**Finding the share of Sn replaced by Zr that gives SnO2 (C2/m) a chosen density**

Our target is a density of 5.6 g/cm³ for SnO2 (C2/m), with a tolerance of 0.1 g/cm³. The setting we vary is the share of Sn replaced by Zr, and each run uses HSE06 in the unnamed plane-wave code. In this workflow the setting can take the values 0, 25, 50, 75 and 100 % and nothing in between.

The first run, at 0 %, gives 6.0 g/cm³.

The first run used the setting at one end of the available range, and its result was too high. That leaves only the settings on one side, so the workflow moves on to 50 %, which gives 5.3 g/cm³.

The linear estimate from the last two runs is about 29 %, so the next run is at 25 %, the nearest available setting. It gives 5.6 g/cm³.

That is close enough to 5.6 g/cm³ to fall within the tolerance, and the search stops after three runs.